# Screening crystals that contain oxygen for a target bulk modulus

Among 13 crystals that contain oxygen, one with a bulk modulus of 45.26 GPa, within 7.00 GPa, is sought. The bulk modulus is obtained with rigid-ion Morse in LAMMPS, one candidate per run. Earlier calculations give the volume per atom for every candidate, as shown in the following table.

| candidate | structure | volume per atom (Å³) |
|---|---|---|
| MgSnO3 | R-3 | 11.5 |
| BaCaZr2O6 | Amm2 | 14.4 |
| BaLi2O2 | I4_1/amd | 16.3 |
| Si2SnO6 | C2 | 14.8 |
| Ca6GeO8 | Fm-3m | 13.9 |
| Al2O3 | C2/m | 8.9 |
| CaZr2ZnO6 | P4/mmm | 14.0 |
| Mg3NiSi2O8 | Pmc2_1 | 10.5 |
| BaCa2Ti3O9 | Cmmm | 11.9 |
| Ba2SrZr3O9 | Cmmm | 14.6 |
| Ti3SnO8 | C222 | 11.9 |
| Li2Sn2O5 | Ccc2 | 15.7 |
| MgSiO3 | R32 | 9.1 |

The candidates are crystals that contain oxygen. For such crystals that contain oxygen, earlier results link a larger volume per atom with a lower bulk modulus in most cases. The choice relies on this link.

Al2O3 is calculated first and gives 218.32 GPa. The value exceeds the target, so the search moves to a larger volume per atom. Li2Sn2O5, at 15.7 Å³, gives 49.05 GPa. The value falls inside the tolerance. This is the crystal the search was for.